We search for the strain along [001] under uniaxial stress that brings the density of Ca4ZnO5 (I4/mmm) to 3.791 g/cm³, within 0.005 g/cm³, using PBE calculations in VASP 6.6.1. Results can be obtained for -3, -1.5, 0, +1.5 and +3 %, but not for intermediate or other settings.

The run at 0 % comes first and gives 3.774 g/cm³.

The result so far is too low. The search continues on the side indicated by the fact that stretching a crystal usually lowers its density, with −3 % giving 3.826 g/cm³.

A straight line through the last two runs reaches the target at about −1.0 %. The nearest available setting, −1.5 %, gives 3.801 g/cm³.

No available setting reaches the target of 3.791 g/cm³ within tolerance. The results for the neighbouring settings −1.5 % and 0 % bracket it, but neither is close enough. The closest is −1.5 %, with 3.801 g/cm³, and a straight line between the two results reaches the target at about −0.9 %.